At which pressure does the shortest interatomic distance of ZrB2 (P6/mmm) reach 1.768 Å, within 0.008 Å? This is answered by calculations with PBE in the unnamed plane-wave code. We can perform runs at -2, -1, 0, 3, 7, 15, 30, 50, 75 and 100 GPa, but at no other settings.

At -2 GPa, the starting point, the calculation gives 1.836 Å. Because pressure usually brings the atoms closer together, a result that is too high tells us which side to search next. The protocol takes 3 GPa and obtains 1.824 Å.

A linear estimate from the last two points puts the target near 26.3 GPa, so the run is made at 30 GPa, the closest setting available, and gives 1.772 Å. This is within tolerance: 30 GPa gives 1.772 Å, close enough to 1.768 Å. That concludes the search after three runs.